# Searching crystals of space group F-43m for a wanted mean nearest-neighbour distance

Which of 9 crystals of space group F-43m has a mean nearest-neighbour distance of 1.93 Å, within 0.04 Å? We calculate the mean nearest-neighbour distance for one candidate at a time with r2SCAN in VASP 6.6.1. The mean atomic mass of each candidate is already known and is listed below.

| candidate | mean atomic mass (u) |
|---|---|
| AlCu2Ag | 65.49 |
| InAuPdSb | 134.99 |
| Be4TeS7 | 32.34 |
| SiSn6O8 | 57.89 |
| NiCu2Sn | 76.12 |
| SiPb6O8 | 93.29 |
| SiGe6O8 | 39.46 |
| CuAgAuSn | 121.77 |
| TiTaCuRu | 98.36 |

For crystals of space group F-43m, earlier results suggest that the mean nearest-neighbour distance is mostly larger where the mean atomic mass is higher. We let this guide the search.

Our first choice is InAuPdSb. Its mean nearest-neighbour distance is 2.98 Å. The value is too high. SiGe6O8 has a lower mean atomic mass, namely 39.46 u, so it comes next, giving 1.82 Å. A straight line through the last two results puts the target at a mean atomic mass of about 48.52 u. Of the candidates left, SiSn6O8 comes nearest (57.89 u), and it gives 1.94 Å. Its value matches the target of 1.93 Å within the tolerance, so this is the crystal the search was meant to find.